Among 11 films that contain oxygen, we look for one with an ionisation energy of 6.834 eV, within 0.050 eV, calculating the ionisation energy with LDA in SIESTA for one candidate at a time. We used structures that had previously been relaxed with r2SCAN. The band gap of each candidate is known from earlier calculations and is listed below.

| candidate | crystal structure | film | band gap (eV) |
|---|---|---|---|
| YAlO3(11-20) | R-3c | 7.9 Å | 3.991 |
| Ag2SO4(010) | Fddd | 8.5 Å | 1.245 |
| KNa2AsO4(100) | I-42m | 14.3 Å | 3.104 |
| SrBi2O6(11-20) | P-31m | 5.6 Å | 0.793 |
| Na3BiO4(100) | I-42m | 7.9 Å | 0.684 |
| CaLi2SiO4(100) | I-42m | 7.6 Å | 3.547 |
| MgZn2Cd3O6(10-10) | P31m | 15.2 Å | 0.740 |
| NaSbO3(100) | Pnma | 11.0 Å | 0.814 |
| IrO2(110) | I4_1/amd | 5.5 Å | 0.158 |
| TiO2(001) | rutile | 5.9 Å | 2.622 |
| Sr2Ca2BiSbO(100) | I4mm | 4.8 Å | 1.071 |

Earlier results for films that contain oxygen show that those with a larger band gap mostly have a higher ionisation energy, and we use this to guide the choice among them.

1. First in line is IrO2(110). Its ionisation energy is 5.811 eV.
2. This is too low, so we turn to a crystal with a larger band gap: Ag2SO4(010), whose band gap is 1.245 eV. It gives 6.339 eV.
3. A linear estimate from the two latest results points to a band gap around 2.264 eV, and TiO2(001) (2.622 eV) is the nearest candidate still left. It gives 6.859 eV.

The result falls within the tolerance, so this is the crystal the search was after.